At which share of Ta replaced by Nb does the band gap of TaNO (C2/m) come to 1.698 eV, within 0.030 eV? This was determined from PBEsol calculations in Quantum ESPRESSO. The crystal structures used here had previously been relaxed with PBE. Only the settings 0, 25, 75 and 100 % are accessible in the present set of runs.

A first calculation at 25 % results in 1.977 eV. Being too high, the result alone does not indicate the way to go, so we tried 0 % next and obtained 2.180 eV. The linear estimate from the last two runs is about 59 %. Choosing the nearest setting, 75 %, gives 1.701 eV. The result agrees with the target of 1.698 eV within the tolerance, so the search stopped here.